**Tuning of the strain normal to the plane of Li3CuO3 (P4_2/mnm) by biaxial strain in the (001) plane**

Sought is the biaxial strain in the (001) plane at which Li3CuO3 (P4_2/mnm) has a strain normal to the plane of 1.275 %, within 0.300 %. Calculations with PBE in VASP are used. The settings available for runs are limited to -3, -1.5, +1.5 and +3 %.

Starting at +3 %, the result is -2.499 %. It is known that a crystal that is stretched in a plane usually gets thinner across it. With the current value too low, +1.5 % was therefore chosen next, and -1.281 % was obtained. The linear estimate based on the last two runs is -1.6 %. Taking the nearest available setting, -1.5 %, yields 1.411 %. Since the target is reached within the tolerance, the search is complete.